## Screening crystals of space group P-3m1 that contain antimony by elastic constant C11

We want a crystal among 10 crystals of space group P-3m1 that contain antimony whose elastic constant C11 is 75 GPa to within 2 GPa. Each candidate is calculated separately with MACE-MPA-0 in MACE. Known formation energies from earlier calculations, one per candidate:

| candidate | formation energy (eV/atom) |
|---|---|
| Bi2SbTe2S | -0.0965 |
| Y2SbTe2S | -1.0404 |
| Y3Sb2S | -1.4101 |
| Sc3Sb2S | -1.2028 |
| TiMnSb2 | -0.2616 |
| Mg2CdSb2 | -0.2032 |
| WMoSb2 | 0.5616 |
| EuCd2SbAs | -0.5618 |
| In2AuSb3 | -0.0280 |
| La3Sb2S | -1.5524 |

The choice follows a trend from earlier results for crystals of space group P-3m1 that contain antimony: where the formation energy is higher, the elastic constant C11 is mostly lower.

The first candidate is TiMnSb2, with an elastic constant C11 of 92 GPa. To bring the value down, the next choice has a higher formation energy: WMoSb2, with 0.5616 eV/atom, giving 75 GPa. This crystal is the match, and the search concludes.